We want to find which of 9 crystals of the Cu3Au type has a volume per atom of 15.7 Å³, within 0.6 Å³. We calculate the volume per atom for one candidate at a time with LDA in the unnamed code. Before the search, we collect the known mean atomic mass of every candidate in a table.

\begin{tabular}{lr}
\hline
candidate & mean atomic mass (u) \\
\hline
TiCo3 & 56 \\
Ti3Ag & 63 \\
ZrPt3 & 169 \\
Cd3Pd & 111 \\
Ba3Sn & 133 \\
In3Se & 106 \\
Cu3Pd & 74 \\
FeNi3 & 58 \\
AlNi3 & 51 \\
\hline
\end{tabular}

Among crystals of the Cu3Au type, a higher mean atomic mass mostly goes with a larger volume per atom, according to earlier results. This guides which candidate I pick next.

We begin the search with Cd3Pd. Its volume per atom comes out as 17.3 Å³. To bring the result down, we look for a crystal with a lower mean atomic mass. In3Se, at 106 u, gives 24.5 Å³. The rule of thumb fails for In3Se, whose result lies further from the target. Clearly the mean atomic mass does not tell the whole story, and the search goes on. With the result above the target, we turn to a lower mean atomic mass. The candidate Ti3Ag has a mean atomic mass of 63 u and gives 15.9 Å³. That is close enough to 15.7 Å³, and the search ends with this crystal.